This memo records a search for the biaxial strain in the (100) plane at which Ta2O5 (Pmmn) has an in-plane stress of 4.2 GPa, within 0.5 GPa, using PBEsol in the unnamed plane-wave code. Calculations can be carried out for -1.6, -0.8, +0.8 and +1.6 % only, and at no other setting.

The first run, at +0.8 %, gives 2.8 GPa.

The current value is too low. Since more stretching needs more tensile stress, the next run uses +1.6 %. It gives 5.5 GPa. The results for the adjacent settings +0.8 % and +1.6 % enclose 4.2 GPa, yet each lies outside the tolerance. The closest result belongs to +1.6 % and amounts to 5.5 GPa. Joining the two results by a straight line gives an estimate of about +1.21 % for the target.